The aim is to find the pressure at which GeSe (rock salt) has a mean nearest-neighbour distance of 2.8203 Å, within 0.0010 Å. Method: MACE-MPA-0 in MACE. Calculations can be done at 0, 0.5, 1 and 2 GPa and at no other setting.

A run at 0 GPa yields 2.8310 Å. The current value is too high. It is known that pressure usually brings the atoms closer together. This points to 0.5 GPa, and the run there gives 2.8236 Å. The last step went the right way but not far enough. At 1 GPa, further on, the result is 2.8163 Å. The search ends without a match. The target of 2.8203 Å falls between the results for 0.5 GPa and 1 GPa, which are adjacent settings, and both miss the tolerance. 0.5 GPa comes closest at 2.8236 Å. Linear interpolation puts the target near 0.73 GPa.